For In2O3 (R-3c), the strain along [11-20] under uniaxial stress that gives a minimum direct gap of 1.13 eV within 0.01 eV is determined with PBE+D3(BJ), using SIESTA 5.4.2. All structures had previously been relaxed using PBEsol. The available settings are limited to 0, +0.75, +1.5 and +2.25 %.

A value of 1.21 eV results from the initial run at 0 %. The first run was made at one end of the available settings, and its value was too high. Only settings on one side remain, so +0.75 % was run next. It gave 1.19 eV.

The direction of the last step was correct, though not sufficient. At +1.5 %, further along, 1.16 eV is obtained. By linear estimate, the target should be reached at about +2.25 %. The next run is therefore made at +2.25 %, which gives 1.13 eV. The target of 1.13 eV is thereby met within the tolerance. No further runs are needed.

A complete list of the runs, in the order in which they were carried out, is given below.

| strain (%) | minimum direct gap (eV) |
|---|---|
| 0 | 1.21 |
| 0.75 | 1.19 |
| 1.5 | 1.16 |
| 2.25 | 1.13 |